Pressure needed for a given change in volume per atom in W2N3 (P6_3/mmc)

The change in volume per atom of W2N3 (P6_3/mmc) is to be brought to −2.666 %, within 0.200 %, by varying the pressure. Each run is an rVV10 calculation in the unnamed plane-wave code. Runs are possible only at the following settings: 1.5, 3, 4.5 and 6 GPa.

At 6 GPa the first run gives −4.559 %. Since the first run sat at one end of the range and came out too low, only the settings on the opposite side are left. 3 GPa is next and gives −2.647 %. This lies within the tolerance of the target, so no further run is needed. Total: two runs. For exactly −2.666 %, interpolation between runs gives about 3.03 GPa.